It is asked at which biaxial strain in the (0001) plane the density of Ga2AsN (R3m) reaches 5.553 g/cm³, within 0.010 g/cm³. The question is answered by calculations with r2SCAN in VASP 6.6.1. The settings open to calculation are restricted to -0.8, 0, +0.8 and +1.6 %.

The starting point is 0 %, for which 5.651 g/cm³ is found.
The value obtained so far is too high. Since stretching a crystal usually lowers its density, the next run is made at +0.8 %, which gives 5.585 g/cm³.
The change was in the right sense but insufficient. A run further on, at +1.6 %, follows and yields 5.518 g/cm³.
The search ends without a setting that satisfies the tolerance. The target of 5.553 g/cm³ is enclosed by the results for +0.8 % and +1.6 %, two neighbouring settings, and the smaller deviation is found at +0.8 %, where the value is 5.585 g/cm³. Linear interpolation places the target at about +1.18 %.